Take 14 crystals of three elements. We're looking for an estimated Vickers hardness of 15.43 GPa, to within 0.50 GPa. We compute one candidate at a time, with PBEsol in VASP.

Earlier calculations gave the volume per atom for every candidate. The table lists them.

<table>
<tr><th>candidate</th><th>structure</th><th>volume per atom (Å³)</th></tr>
<tr><td>In4SbAs3</td><td>I-42m</td><td>29.8</td></tr>
<tr><td>GaB3N4</td><td>P-43m</td><td>7.1</td></tr>
<tr><td>Al4P3N</td><td>Amm2</td><td>17.5</td></tr>
<tr><td>Al2InN3</td><td>P3m1</td><td>12.1</td></tr>
<tr><td>Al3GaSb4</td><td>P-4m2</td><td>29.2</td></tr>
<tr><td>AlIn3P4</td><td>Pmm2</td><td>24.0</td></tr>
<tr><td>Al3As2P</td><td>I-4m2</td><td>22.1</td></tr>
<tr><td>AlIn3N4</td><td>P3m1</td><td>14.2</td></tr>
<tr><td>Al4P3N</td><td>R3m</td><td>17.8</td></tr>
<tr><td>In3SbP2</td><td>P3m1</td><td>28.3</td></tr>
<tr><td>In4PN3</td><td>P-43m</td><td>17.7</td></tr>
<tr><td>Al2PN</td><td>Cm</td><td>14.7</td></tr>
<tr><td>GaBP2</td><td>R3m</td><td>15.6</td></tr>
<tr><td>In3Sb2P</td><td>Imm2</td><td>31.3</td></tr>
</table>

We look at earlier results for crystals of three elements. Those with a larger volume per atom mostly show a lower estimated Vickers hardness. So we choose with that in mind. Let's begin with GaB3N4. We get 36.22 GPa. Too high. So next we want a larger volume per atom. That's AlIn3P4, at 24.0 Å³. It gives 5.31 GPa. The straight line through the last two results hits the target near 18.5 Å³ in volume per atom. Of the crystals left, Al4P3N (R3m) is nearest, with 17.8 Å³. It comes out at 6.70 GPa. Too low. So next we want a smaller volume per atom. That's Al2InN3, at 12.1 Å³. It gives 12.87 GPa. So the search ends without a match. From what we have seen, and from the rule we used, the right crystal would have its volume per atom between 7.1 Å³ and 12.1 Å³. No remaining candidate has that. The closest was Al2InN3, with 12.87 GPa.